The task is to find which of 10 crystals of space group R3m has a Fermi velocity of 7.7 ×10⁵ m/s, to within 0.1 ×10⁵ m/s. Calculations with AM05 in VASP give the Fermi velocity of one candidate at a time. For each candidate, earlier calculations already provide the mean nearest-neighbour distance. The following table summarises these values.

| candidate | mean nearest-neighbour distance (Å) |
|---|---|
| HfMoCN | 2.1773 |
| B2SbN | 1.7733 |
| ZrTaCN | 2.2198 |
| ZrMoCN | 2.1949 |
| TaVCN | 2.0979 |
| TiVCN | 2.0702 |
| TiMoCN | 2.1075 |
| TaSiC2 | 1.9541 |
| TiWCN | 2.1129 |
| NbSiC2 | 1.9554 |

Among crystals of space group R3m, a larger mean nearest-neighbour distance mostly goes with a higher Fermi velocity, as earlier results show. The search uses this to pick candidates.

First in line is NbSiC2, with a calculated Fermi velocity of 3.4 ×10⁵ m/s. Too low, so we pick a crystal with a larger mean nearest-neighbour distance. The choice is ZrTaCN, at 2.2198 Å, which gives 7.7 ×10⁵ m/s. This matches the target of 7.7 ×10⁵ m/s, and the search stops after two runs.